Target: a minimum direct gap of 5.626 eV within 0.200 eV, among 10 crystals of two elements. Each candidate is calculated in turn with HSEsol in VASP 6.6.1. Structures were relaxed beforehand with HSE06.

Already known mean atomic mass per candidate:

| candidate | mean atomic mass (u) |
|---|---|
| ZrO2 (P4_2/nmc) | 41.07 |
| FeSi (P2_13) | 41.97 |
| SiO2 (P4_12_12) | 20.03 |
| AlN (wurtzite) | 20.49 |
| MgS (wurtzite) | 28.18 |
| Ga2O3 (Pbcn) | 37.49 |
| SnO2 (rutile) | 50.24 |
| ZnTe (wurtzite) | 96.49 |
| SiO2 (rutile) | 20.03 |
| SiN2 (Pa-3) | 18.70 |

In earlier results for crystals of two elements, mean atomic masses and minimum direct gaps mostly move in opposite directions: a higher mean atomic mass usually means a smaller minimum direct gap. This guides the choice. For SiO2 (rutile), the first candidate, minimum direct gap is 7.728 eV. Above the target, so a higher mean atomic mass is tried next. ZrO2, at 41.07 u, gives 5.753 eV. Close enough to 5.626 eV, so this is the crystal sought.